The question here is at which biaxial strain in the (001) plane the density of states near the Fermi level of Fe6NiPd (P4/mmm) reaches 0.991 states/eV per atom, within 0.001 states/eV per atom. We answer it with optB88-vdW calculations in SIESTA. These calculations use structures that were relaxed with a different method, PBEsol. The settings we can run are -4.5, -3, -1.5 and 0 %, and those are the only ones available to us.

A first run at 0 % gives 0.989 states/eV per atom. Starting at the edge of the available settings gave a value below what we want. Nothing lies past that edge, so the search can only continue inward, with −3 %. That run gives 1.014 states/eV per atom.

The runs at −3 % and 0 % bracket the target. At −1.5 %, between them, we get 0.991 states/eV per atom. The answer is −1.5 %, with 0.991 states/eV per atom. That makes three runs altogether.